The task: find, among 10 crystals that contain hafnium, a crystal whose electronic permittivity is 2.787 within 0.050. We run PBEsol in VASP, one candidate at a time.

We already have the band gap for all candidates from earlier calculations. Here they are.

<table>
<tr><th>candidate</th><th>structure</th><th>band gap (eV)</th></tr>
<tr><td>Hf3TiO8</td><td>Immm</td><td>2.6</td></tr>
<tr><td>HfGeSn2O8</td><td>P2/m</td><td>1.5</td></tr>
<tr><td>HfTiGe2O8</td><td>Immm</td><td>1.5</td></tr>
<tr><td>HfGeO4</td><td>P2/c</td><td>3.6</td></tr>
<tr><td>HfSiO4</td><td>I4_1md</td><td>3.3</td></tr>
<tr><td>Zr2HfO6</td><td>C2</td><td>4.6</td></tr>
<tr><td>Zr2HfTiO8</td><td>Amm2</td><td>2.8</td></tr>
<tr><td>HfSi2GeO8</td><td>P-1</td><td>2.7</td></tr>
<tr><td>HfTiGe2O8</td><td>C2/m</td><td>1.4</td></tr>
<tr><td>Ba2HfTiO6</td><td>P4mm</td><td>2.4</td></tr>
</table>

We can use what is known for crystals that contain hafnium. In earlier results, those with a larger band gap mostly had a lower electronic permittivity, so that is how we pick.

We start with Zr2HfTiO8: 6.082. Too high, which points to a larger band gap. Zr2HfO6, at 4.6 eV, gives 2.798. The search stops with this crystal, since it is the one we were looking for.